Which of 12 films with (0001) faces that contain germanium has a work function of 4.51 eV, within 0.06 eV? We calculate the work function for one candidate at a time with PBEsol in GPAW. Before starting, we gather the mean nearest-neighbour distances of the candidates from earlier calculations, as shown in the table below.

<table>
<tr><th>candidate</th><th>crystal structure</th><th>film</th><th>mean nearest-neighbour distance (Å)</th></tr>
<tr><td>Ge2Sn2F(0001)</td><td>–</td><td>14 Å, H-capped, F at the surface</td><td>2.285</td></tr>
<tr><td>TaSiGe(0001)</td><td>P3_212</td><td>4.4 Å</td><td>2.547</td></tr>
<tr><td>NbGe2(0001)</td><td>P6_222</td><td>4.5 Å</td><td>2.614</td></tr>
<tr><td>Ge2Sn2Br(0001)</td><td>–</td><td>14 Å, H-capped, Br at the surface</td><td>2.509</td></tr>
<tr><td>TaVGe4(0001)</td><td>–</td><td>9 Å, V at the surface</td><td>2.572</td></tr>
<tr><td>TaAlGe(0001)</td><td>–</td><td>9 Å, Al at the surface</td><td>2.636</td></tr>
<tr><td>GeSb3(0001)</td><td>–</td><td>15 Å, Ge at the surface</td><td>2.842</td></tr>
<tr><td>TaNbGe4(0001)</td><td>–</td><td>9 Å, Nb at the surface</td><td>2.630</td></tr>
<tr><td>Ge(0001)</td><td>hcp</td><td>12.5 Å</td><td>2.896</td></tr>
<tr><td>VGe2(0001)</td><td>P6_222</td><td>6.6 Å</td><td>2.566</td></tr>
<tr><td>Ga2Pt2Ge(0001)</td><td>–</td><td>10 Å, Ge at the surface</td><td>2.579</td></tr>
<tr><td>Mn3Ge(0001)</td><td>P6_3/mmc</td><td>8.2 Å</td><td>2.409</td></tr>
</table>

Among films with (0001) faces that contain germanium, a larger mean nearest-neighbour distance has mostly gone together with a smaller work function in earlier results. This helps us decide which candidate to try.

Our first choice is NbGe2(0001). Its work function is 4.39 eV. The result is below the target, so we pick a crystal with a smaller mean nearest-neighbour distance. Ga2Pt2Ge(0001), at 2.579 Å, gives 4.54 eV. So this is the crystal in question, and no further candidates need to be checked.